**Searching crystals of two elements for a target minimum direct gap**

Among 10 crystals of two elements, which one comes to a minimum direct gap of 0.8 eV, within 0.1 eV? To find out, LDA calculations are run in SIESTA, one crystal at a time. The mean atomic mass of each candidate is already known and is listed below.

```
candidate	structure	mean atomic mass (u)
CdS	wurtzite	72.23
NaCl	rock salt	29.22
AlAs	wurtzite	50.95
TiO2	Pbca	26.62
SiC	R-3m	20.05
MoSe2	R3m	84.63
Ta2O5	C2/c	63.13
OsSi	P2_13	109.16
SrS	rock salt	59.84
TiO2	P2_1/c	26.62
```

To choose among the candidates, we use what earlier results show for crystals of two elements: a higher mean atomic mass mostly comes with a smaller minimum direct gap.

The first candidate is NaCl, with a minimum direct gap of 5.2 eV. Too high, so a higher mean atomic mass is wanted next. OsSi, with 109.16 u, gives 0.6 eV. That is below the target, so the next candidate has a lower mean atomic mass: MoSe2, at 84.63 u. It gives 1.6 eV. After three runs, the search ends without a match. The results so far, together with the rule that guided the search, place the wanted mean atomic mass between 84.63 u and 109.16 u, but none of the untried candidates falls in that range. The closest result was that of OsSi, at 0.6 eV.